Which of 15 crystals of three elements has a mean nearest-neighbour distance of 1.824 Å, within 0.030 Å? We calculate the mean nearest-neighbour distance with CHGNet 0.3.0+D3(BJ) in the chgnet package, one candidate at a time. Before starting, it helps to list what we already know: the mean atomic mass of every candidate.

| candidate | mean atomic mass (u) |
|---|---|
| KCdF3 (cubic perovskite) | 42 |
| BiSbTe3 (R3m) | 143 |
| Co2SiGe (P2_1) | 55 |
| LaSb5O12 (R-3m) | 52 |
| SnSiO4 (Cmmm) | 35 |
| YGaSe3 (P3m1) | 79 |
| Ga4SbP3 (Amm2) | 62 |
| MoSeS (P-6m2) | 69 |
| BaZrS3 (Pnma) | 65 |
| In4SeS5 (C2) | 70 |
| Ga3AlAs4 (P3m1) | 67 |
| In6As5N (P31m) | 90 |
| Sc2GaN3 (P3m1) | 34 |
| ZrHfO4 (I4_1/a) | 56 |
| Mg3Te2Se (P3m1) | 68 |

Among crystals of three elements, earlier results show that the mean nearest-neighbour distance is mostly larger when the mean atomic mass is higher. This guides our choice of candidate. We start with In4SeS5. The calculation gives 2.552 Å. To bring the value down toward the target, we try SnSiO4, with a lower mean atomic mass of 35 u. The result is 1.840 Å. This is within the tolerance of the target, so this crystal is the one we were looking for.